# Computational search for a given effective electron mass in crystals of four elements

PBE+D3 calculations in CP2K are used to identify, among 10 crystals of four elements, a crystal whose effective electron mass equals 0.359 mₑ within 0.010 mₑ. One candidate is calculated at a time. The crystal structures had been relaxed beforehand with PBEsol.

Earlier calculations provide the band gap of every candidate, and these values are collected below.

| candidate | structure | band gap (eV) |
|---|---|---|
| MgZnSi2N4 | P2_1 | 3.77 |
| Cs6CuAuO2 | P-6m2 | 1.53 |
| LaAl2BiO6 | R3 | 3.01 |
| Al3GaIn3P7 | R3m | 1.01 |
| AlGaIn2S6 | R3 | 0.94 |
| MgZn3CdO5 | Cm | 0.70 |
| AlGaIn2S6 | P-6m2 | 0.38 |
| Rb2LuAgI6 | Fm-3m | 2.18 |
| BaSrLi2Cl6 | P4/mmm | 4.49 |
| Al5SbAs3P | R3m | 0.49 |

In previous results for crystals of four elements, the band gap and the effective electron mass tend to rise together, so a larger band gap is taken to indicate a larger effective electron mass when candidates are selected.

Calculation of the first candidate, Rb2LuAgI6, gives 0.217 mₑ.

Since this result is too low, a crystal with a larger band gap is selected next: MgZnSi2N4, with 3.77 eV, which gives 0.355 mₑ.

The target of 0.359 mₑ is thus met by this crystal, and no further candidates were examined.